We sought the biaxial strain in the (001) plane at which the strain normal to the plane of HfWSbP (Imm2) reaches 1.22 %, within 0.30 %. The strain normal to the plane was calculated with PET-MAD-S 1.6 in UPET 0.3.1. Only -2.4, -1.2, +1.2 and +2.4 % are available as settings for the runs.

Starting at +1.2 %, we obtain -1.22 %. It is known that a crystal that is stretched in a plane usually gets thinner across it. The result so far was too low, so the next setting was -1.2 %. This gave 1.29 %.

The search stops here, since the result matches 1.22 % within the tolerance. The exact value of 1.22 % corresponds to about -1.13 %, interpolated between the runs.